We want to find the biaxial strain in its plane at which GeSe (single layer) has a mean nearest-neighbour distance of 2.5303 Å, give or take 0.0009 Å. To do so, we run calculations with PBE in GPAW 26.7.0. The calculations can only be carried out at a fixed set of settings, namely -3, -1.5, 0, +1.5 and +3 %.

At +1.5 %, the starting point, the result is 2.5342 Å. That is too high, and a single run does not show which way to move, so a second run is made at −1.5 %. It gives 2.5430 Å.

A straight line through the last two runs reaches the target at about +2.8 %. The nearest available setting is +3 %, which gives 2.5304 Å. That result lies within the tolerance, and the search ends here, after three runs.